At which pressure does the minimum direct gap of LiNbO3 (R-3c) reach 2.74 eV, within 0.01 eV? I answer this question with calculations using PBEsol in Quantum ESPRESSO 7.5. The available data are limited to the settings 0, 2.5, 5 and 10 GPa.

I started the search at 0 GPa, where the value comes out as 2.66 eV. I began at one end of the range of settings, and the result there was too low. All remaining candidates lie on the opposite side, so the second run uses 5 GPa. It gives 2.71 eV.

A straight line through the last two runs reaches the target at about 8.0 GPa. The nearest available setting is 10 GPa, and there I obtain 2.76 eV. Since the results for 5 GPa and 10 GPa enclose the target of 2.74 eV and no setting lies between these two, the search cannot go further, although neither result is within the tolerance. A linear estimate puts the target at about 8.0 GPa. The best available setting is 10 GPa, with 2.76 eV.